# Finding the isotropic strain that gives HfSnO3 (R-3) a chosen volume per atom

The volume per atom of HfSnO3 (R-3) is to be brought to 16.61 Å³, within 0.10 Å³, by a suitable choice of isotropic strain. The calculations use PBEsol in the unnamed plane-wave code. For this question the available settings are -2.97, -1.4, 0 and +2.08 %. No other values can be computed.

At −2.97 %, the first run yields 15.83 Å³. Here the value is too low, and a stretched lattice has more volume per atom. This points to 0 % as the next setting, which yields 17.33 Å³. The last two results, joined by a straight line, reach the target at about −1.4 %. A run at −1.4 %, the nearest setting, gives 16.61 Å³. With 16.61 Å³ at −1.4 %, the target is reached. In total, three runs were made.